For ZnCd2Te3 (Cc), the share of Cd replaced by Hg is sought that gives a density of 5.8 g/cm³ to within 0.1 g/cm³. Each setting is evaluated with PBEsol in the unnamed code. Because the runs were restricted to 0, 25, 50, 75 and 100 %, intermediate settings are not considered here.

Starting at 75 %, the calculation returns 7.0 g/cm³.
This is above the target, and a single run does not show in which direction to move, so a second run is made at 50 %. It gives 6.6 g/cm³.
From a straight line through the latest two points, the target is expected at about 0 %. The next run therefore uses 0 %, the closest available setting, and yields 5.8 g/cm³.
In total three runs were needed, as this result falls within the tolerance.